Calculations with RPBE in GPAW 26.7.0 search 12 crystals that contain iron for a Fermi velocity of 2.28 ×10⁵ m/s, within 0.05 ×10⁵ m/s. One candidate is calculated at a time.

The table lists the candidates with their known mean atomic mass.

```
candidate,mean atomic mass (u)
FeNi (CsCl type),57.3
Fe3Si (Fm-3m),48.9
FeSn2 (P4/mmm),97.8
Fe3Ge (Fm-3m),60.0
Fe3Pt (Cu3Au type),90.7
AlFe3 (Fm-3m),48.6
FeSi2 (P4/mmm),37.3
FePt (CsCl type),125.5
GaFe3 (Fm-3m),59.3
AlFe (CsCl type),41.4
Ga2Fe (P4/mmm),65.1
FeCo (CsCl type),57.4
```

Earlier results for crystals that contain iron suggest a rule. A higher mean atomic mass mostly comes with a higher Fermi velocity. Candidates were chosen with this in mind. First, FeSn2 is tried. It gives a Fermi velocity of 3.43 ×10⁵ m/s. This is too high. A crystal with a lower mean atomic mass is next. This is FeSi2, with a mean atomic mass of 37.3 u. It gives 2.29 ×10⁵ m/s. This is the crystal that was looked for. No further crystals were checked.